The aim here is to find the biaxial strain in the (001) plane at which the in-plane stress of Al3In2CuO8 (Cm) reaches 3.7 GPa, within 0.4 GPa. This is done with calculations using PBE in the unnamed plane-wave code. It should be kept in mind that runs are possible only at -1.6, -0.8, +0.8 and +1.6 %.

The search starts at +0.8 %, where the result is 1.9 GPa.

Because more stretching needs more tensile stress, and the value at this point is too low, it makes sense to move to +1.6 %. This run gave 3.8 GPa.

This result is close enough to the target of 3.7 GPa, and the search stops after two runs.